# Ba2ZrSnO6 (P4/mmm): adjusting biaxial strain in the (001) plane to reach a prescribed band gap

The aim is to find the biaxial strain in the (001) plane at which the band gap of Ba2ZrSnO6 (P4/mmm) reaches 2.383 eV, within 0.009 eV. This is determined by a series of PBE calculations in GPAW. The crystal structures used in these calculations had previously been relaxed with PBEsol. Within this study, a crystal can be evaluated at -0.5, 0, +0.5 and +1 % only.

At 0 %, the initial calculation yields 2.363 eV. This is below the target, and a single run does not show in which direction to move. A second run is therefore made at −0.5 %, giving 2.407 eV. The adjacent settings −0.5 % and 0 % enclose the target of 2.383 eV between their results, and no further setting lies between them. Neither result is within the tolerance. The closest result is that of 0 %, 2.363 eV, and a straight line between the two reaches the target near −0.23 %.